Setting the lattice parameter b of TaPtSe4 (P2/m) by varying the pressure

Calculations with rev-vdW-DF2 in VASP are used to find the pressure at which TaPtSe4 (P2/m) has a lattice parameter b of 3.6291 Å, to within 0.0020 Å. No settings other than 0, 0.5, 1 and 2 GPa were considered in the runs.

The search is started at 2 GPa, which gives 3.6244 Å. So far the value is too low. 0.5 GPa is tried next, since pressure usually shortens the lattice parameters. It gives 3.6422 Å. The target is enclosed by the runs at 0.5 GPa and 2 GPa. The setting 1 GPa, between them, is therefore tried, giving 3.6362 Å. Neither 1 GPa nor 2 GPa, adjacent among the available settings, gives a result within the tolerance, although the target of 3.6291 Å lies between them. The closest result, 3.6244 Å, is obtained for 2 GPa. The target would be reached at about 1.60 GPa on a linear estimate.